Locating a target ionisation energy within films with (11-20) faces that contain selenium

From a set of 10 films with (11-20) faces that contain selenium, a crystal with an ionisation energy of 4.99 eV, within 0.07 eV, is to be found by successive HSE06@PBE calculations with GPAW. The geometries used here were obtained from an earlier relaxation with PBEsol. Earlier calculations provide the band gap of every candidate, and these values are collected below.

\begin{tabular}{lrrr}
\hline
candidate & crystal structure & film & band gap (eV) \\
\hline
Mg5Zn5Se6O4(11-20) & – & 10 Å, O at the surface & 2.77 \\
CdPbSeS(11-20) & R3m & 8.1 Å & 1.89 \\
Sn2PbTe2Se(11-20) & P3m1 & 8.8 Å & 0.98 \\
Zn2TeSe(11-20) & P3m1 & 6.2 Å & 2.95 \\
ZnCdTeSe(11-20) & P3m1 & 8.6 Å & 2.50 \\
Zn4TeSe2S(11-20) & P3m1 & 6.0 Å & 3.07 \\
Mg2Zn2TeSe3(11-20) & – & 8 Å, Te at the surface & 3.28 \\
Ge2SnTe2Se(11-20) & P3m1 & 6.3 Å & 0.63 \\
MgZnSe2(11-20) & P3m1 & 8.2 Å & 3.38 \\
Zn2Cd2Te3Se(11-20) & – & 9 Å, Se at the surface & 2.19 \\
\hline
\end{tabular}

In previous results for films with (11-20) faces that contain selenium, the band gap and the ionisation energy tend to rise together, so a larger band gap is taken to indicate a higher ionisation energy when candidates are selected.

Mg2Zn2TeSe3(11-20) is calculated first and gives 6.54 eV.

As the result is too high, Sn2PbTe2Se(11-20) is calculated next, its band gap of 0.98 eV being smaller. It yields 4.72 eV.

A larger band gap is sought next because the value is too low, and CdPbSeS(11-20), with a band gap of 1.89 eV, gives 5.29 eV.

The search was concluded without a match. Based on the results obtained and the selection rule applied, the sought crystal is expected to have a band gap between 0.98 eV and 1.89 eV, but no untried candidate falls within this interval. The closest result, 4.72 eV, was obtained for Sn2PbTe2Se(11-20).